# Matching a wanted band gap within crystals that contain magnesium

Among 13 crystals that contain magnesium, I looked for one with a band gap of 4.291 eV, within 0.100 eV. I calculated the band gap with r2SCAN in VASP, one candidate at a time.

From earlier calculations I already have the mean nearest-neighbour distance of every candidate. They are listed here:

```
candidate   structure  mean nearest-neighbour distance (Å)
MgCr2S4        spinel                                 2.42
Mg2AgGe         F-43m                                 2.91
MgNi2Sb       Heusler                                 2.65
MgCdAg2       Heusler                                 2.88
LaYMgO4          Aem2                                 2.09
KMgScN2         P-4m2                                 2.30
MgAlMo4          C2/m                                 2.68
MgNi2Sn       Heusler                                 2.65
Mg2ZnCdS4          Cm                                 2.40
Mg6TeSe3S2       P3m1                                 2.53
MgGa2SiAs4       Aem2                                 2.41
CsMgSb         P4/nmm                                 3.24
MgGeSbAs         Ama2                                 2.54
```

For crystals that contain magnesium, the earlier data suggest a pattern: the mean nearest-neighbour distance and the band gap mostly move in opposite directions. So when I needed a smaller band gap, I looked at candidates with a larger mean nearest-neighbour distance.

1. The first candidate was MgCdAg2. Its band gap came out as 0.000 eV.
2. The value lies below the target, so I went on to LaYMgO4, whose mean nearest-neighbour distance is smaller (2.09 Å). It gave 4.322 eV.

Since this result is within the tolerance, I stopped here. This is the crystal the search was for.